The question is which of the 12 crystals of space group C2 reaches a formation energy of -0.8222 eV/atom within 0.1000 eV/atom. Each candidate gets its own calculation with PBEsol in Quantum ESPRESSO. Earlier calculations provide the mean nearest-neighbour distance of every candidate. The table shows them.

| candidate | mean nearest-neighbour distance (Å) |
|---|---|
| ZnCu2GeSe2S2 | 2.29 |
| LiIn5Te8 | 2.77 |
| In2Cu2SeS3 | 2.34 |
| TiSi2O6 | 1.64 |
| MgHgSnSe2S2 | 2.48 |
| Si2CO6 | 1.48 |
| Zn6Te5Se | 2.55 |
| HfCoNiSi2 | 2.35 |
| Ti2SiO6 | 1.71 |
| NaIn2CuTe2Se2 | 2.55 |
| KCuH2O2 | 1.40 |
| Sc2BiSbS4 | 2.57 |

For crystals of space group C2, earlier results link mean nearest-neighbour distance and formation energy. A larger mean nearest-neighbour distance usually comes with a higher formation energy. The next candidate is chosen on this basis. The first calculation, for NaIn2CuTe2Se2, gives -0.4369 eV/atom. The result is above the target, so a crystal with a smaller mean nearest-neighbour distance comes next. This is HfCoNiSi2, with 2.35 Å. Its result is -0.8091 eV/atom. This crystal matches the target. The search ends after two runs.